We wish to know the pressure at which the mean nearest-neighbour distance of SiGe2C (P3m1) comes to 2.0791 Å, give or take 0.0040 Å. Calculations with LAK, carried out in VASP 6.6.1, will settle the question. We are restricted to the settings 0, 4, 8, 12 and 16 GPa, since runs are possible at these and at no others.

At 0 GPa the calculation gives 2.1590 Å.

As the current value is too high and pressure usually brings the atoms closer together, the search moves to 8 GPa. This gives 2.1127 Å.

A linear estimate from the last two runs puts the target at roughly 13.8 GPa. The nearest setting we can use is 12 GPa, and there the result is 2.0940 Å.

From a linear estimate, about 15.2 GPa should hit the target. The closest available setting is 16 GPa, and its result is 2.0772 Å.

This meets the target of 2.0791 Å within the tolerance, and the search ends after four runs.